At which share of Cu replaced by Ag does the mean nearest-neighbour distance of CuCSN (R3m) reach 1.468 Å, within 0.004 Å? We answer this with r2SCAN calculations in the unnamed code. The calculations are limited to a fixed set of settings, namely 0, 33.3, 66.7 and 100 %.

The search begins at 100 %, with a result of 1.544 Å.

Next came 66.7 %, which gave 1.519 Å. It was chosen because the first run, made at the outermost setting, had produced a value that was too high, leaving only the settings on one side.

That moved toward the target without reaching it, so the next run goes further, to 33.3 %, and gives 1.494 Å.

We are heading in the right direction but are not there yet. A run at 0 %, further along, gives 1.469 Å.

Since this lies within the tolerance, no further runs are needed.